Out of 10 crystals that contain cobalt, which one has a Young's modulus of 196.1 GPa within 3.0 GPa? Candidates are calculated one at a time with EAM in LAMMPS 22 Jul 2025 to answer this. For each candidate, the volume per atom is known from previous calculations and is shown below.

| candidate | structure | volume per atom (Å³) |
|---|---|---|
| AlFe2Co3 | P-3m1 | 11.860 |
| Co3Pd | Cmmm | 12.287 |
| Co2Ni3Cu | C2/m | 11.125 |
| Co2NiCu3 | P-3m1 | 11.439 |
| CoNi3Cu4 | R3m | 11.367 |
| CoAg3 | Pmm2 | 15.723 |
| CoNiCuPt | Pmmm | 11.710 |
| Fe3CoNiPt | P3m1 | 11.458 |
| CoCu8 | I4/mmm | 11.751 |
| CoAg | P4/nmm | 14.225 |

The choice of candidates is guided by earlier results for crystals that contain cobalt, in which a larger volume per atom has mostly gone together with a lower Young's modulus.

Co2NiCu3 was calculated first and gives a Young's modulus of 160.5 GPa.

The value falls short, so the next choice is Co2Ni3Cu, whose volume per atom of 11.125 Å³ is smaller. Its result is 196.7 GPa.

This is the crystal we were looking for, so the search stops here.